Question: at which biaxial strain in the (0001) plane does the density of AlIn5As6 (P3m1) reach 5.551 g/cm³, within 0.009 g/cm³? Calculations with PET-MAD-S 1.6+D3(BJ) in UPET answer it. We can run at -2.25, -1.5, -0.75 and 0 % only.

The first run, at −0.75 %, gives 5.435 g/cm³. Because stretching a crystal usually lowers its density, a value that is too low points to −1.5 % as the next setting. It gives 5.492 g/cm³. The linear estimate from the last two runs is about −2.28 %, so the next run is at −2.25 %, the nearest setting: 5.551 g/cm³. The result is within tolerance, which ends the search after three runs.